An ionisation energy of 5.51 eV, with a tolerance of 0.03 eV, is to be found among 15 sheets that contain tellurium. Each candidate is calculated separately with r2SCAN+D3(BJ) in the unnamed plane-wave code. Earlier calculations provide band gap for all candidates, as summarised below.

| candidate | form | band gap (eV) |
|---|---|---|
| Sb2Te3 | single layer | 0.946 |
| As2Te2S | parallel, Te over Te | 0.957 |
| Bi4Sb2Te9 | 2 layers | 0.773 |
| SiSbTe3 | 2 layers | 1.057 |
| InTe | turned 180°, Te over a hollow | 1.392 |
| GeSbTe3 | single layer | 0.987 |
| ThTe2I2 | single layer | 1.775 |
| SiTe2 | 2 layers | 1.409 |
| GaTeCl | 2 layers | 2.631 |
| BiSb5Te9 | 2 layers | 0.672 |
| GeBiTe3 | 2 layers | 0.996 |
| SiBiTe3 | single layer | 1.741 |
| Bi2Te3 | single layer | 1.173 |
| Mo5Te2Se8 | single layer | 1.470 |
| Sn3TeSe8 | single layer | 0.578 |

Among sheets that contain tellurium, band gap and ionisation energy mostly rise together according to earlier results. This trend was used to pick the next candidate.

1. Starting with SiTe2, a value of 5.30 eV is found.
2. To bring the result up, SiBiTe3 was tried, having a larger band gap of 1.741 eV. It gives 5.50 eV.

This crystal meets the tolerance and is the one that was looked for.